At what biaxial strain in the (100) plane does the mean nearest-neighbour distance of Ni5Pd2PtSi8 (Pm) reach 2.2979 Å, to within 0.0010 Å? We answer this with PBEsol calculations in CP2K. Since calculations could be done at -4.5, -3, -1.5 and 0 % only, the question must be answered among these values.

We begin at 0 % and obtain 2.3201 Å. Because stretching a crystal usually moves its atoms apart and the current value is too high, the search moves to -1.5 %. The result there is 2.3095 Å. The linear estimate from the last two runs is about -3.1 %. The nearest setting we can use is -3 %, giving 2.2985 Å. That is close enough to 2.2979 Å, and the search stops after three runs.

All of the calculations mentioned so far appear below, listed in the order in which they were run.

| strain (%) | mean nearest-neighbour distance (Å) |
|---|---|
| 0 | 2.3201 |
| -1.5 | 2.3095 |
| -3 | 2.2985 |